# Tuning the density of CdTe (rock salt) by biaxial strain in the (111) plane

The task is to find the biaxial strain in the (111) plane at which CdTe (rock salt) has a density of 6.933 g/cm³, to within 0.010 g/cm³. The calculations use PET-MAD-S 1.6 in UPET. The calculations can be set up for the following settings and no others: -1.5, -0.75, 0, +0.75 and +1.5 %.

A first run at +0.75 % returns 6.996 g/cm³. So far the result is too high. We know that stretching a crystal usually lowers its density. This points to +1.5 % as the next setting, which gives 6.936 g/cm³. The value is close enough to the target, so the search ends after two runs.